### Locating the biaxial strain in the (110) plane at which Be2C (antifluorite) reaches a target band gap

For Be2C (antifluorite), we vary the biaxial strain in the (110) plane until the band gap matches 1.26 eV within 0.01 eV. All runs use r2SCAN in Quantum ESPRESSO. A preceding relaxation with PBEsol provides the crystal structures used here. The available settings are limited to 0, +0.8, +1.6 and +2.4 %.

We start at +1.6 % and obtain 1.32 eV.

The value exceeds the target. To find the direction, we run a second calculation at +0.8 %, which gives 1.37 eV.

From a straight line through the two most recent runs, the target lies at roughly +2.56 %. At +2.4 %, the closest available setting, we find 1.26 eV.

This value is within the tolerance, which ends the search.